Matching a required ionisation energy within a set of films with (001) faces that contain oxygen

This search targets an ionisation energy of 3.014 eV (within 0.200 eV) among 12 films with (001) faces that contain oxygen. I calculate candidates one by one with HSE06 in the unnamed code.

For each candidate, earlier calculations provide the band gap, which I list below.

| candidate | crystal structure | film | band gap (eV) |
|---|---|---|---|
| Sr3SiO(001) | Pnma | 3.5 Å | 0.4 |
| Mg4VO5(001) | I4/m | 6.4 Å | 1.5 |
| Ag2SeO4(001) | Fddd | 12.5 Å | 2.6 |
| ScVO4(001) | I4_1/a | 13.2 Å | 4.1 |
| NbGaO4(001) | P2/c | 9.9 Å | 4.2 |
| CuWO4(001) | P2/c | 7.5 Å | 3.0 |
| LaBiO4(001) | C2/c | 6.2 Å | 2.4 |
| Li2O(001) | Pnma | 14.6 Å | 3.9 |
| Nb2Cu3O8(001) | P-1 | 17.3 Å | 3.0 |
| GaBiO3(001) | Pcca | 9.9 Å | 2.9 |
| BaMoO4(001) | I4_1/a | 9.5 Å | 5.6 |
| Bi2SO2(001) | Pnnm | 9.5 Å | 1.3 |

Earlier results for films with (001) faces that contain oxygen show that those with a larger band gap mostly have a higher ionisation energy. I use this trend to guide the choice of the next candidate.

The first candidate is GaBiO3(001), for which I obtain 5.152 eV. The value lies above the target, so I select Mg4VO5(001), with a smaller band gap of 1.5 eV. I find 2.897 eV. This crystal is the one sought, as its value is close enough to 3.014 eV to meet the tolerance.